**NaCrSe2 (R-3m): finding the strain along [1-100] under uniaxial stress that gives a chosen volume per atom**

At which strain along [1-100] under uniaxial stress does the volume per atom of NaCrSe2 (R-3m) come to 21.43 Å³, within 0.02 Å³? I answered this with MACE-MPA-0 calculations in MACE 0.3.16. Runs can be done at -1.5, -0.75, 0, +0.75 and +1.5 % and at no other setting.

The first run, at 0 %, gave 21.27 Å³. The current value is too low. Stretching a crystal usually gives it more volume, so I chose +0.75 % as the next setting. It gave 21.35 Å³. A linear estimate from the last two runs points to about +1.50 %. I used +1.5 %, the closest available setting, and it gave 21.42 Å³. Since this lies within the tolerance, no further runs were needed. The search took three runs in total.